At what thickness of a film with (11-20) faces does MgZnO2 (P3m1) reach an electron affinity of 3.17 eV, within 0.01 eV? Calculations with HSE06@PBE in GPAW 26.7.0 can answer that, as follows. The atomic positions and cell shapes were taken from a prior PBEsol relaxation. Runs can be set up at 4.9, 6.5, 8.2 and 9.8 Å, but not at any setting other than these.

At 9.8 Å the result is 3.37 eV. At an end of the range, the first value was too high. There is nothing further out to try, so the search steps inward to 8.2 Å, where the value is 3.31 eV. Still short of the target, though moving the right way, so I continued to 6.5 Å, which gives 3.27 eV. The direction was right, but the step was too short. At 4.9 Å the result is 3.17 eV. This result is close enough to 3.17 eV, and the search ends after four runs.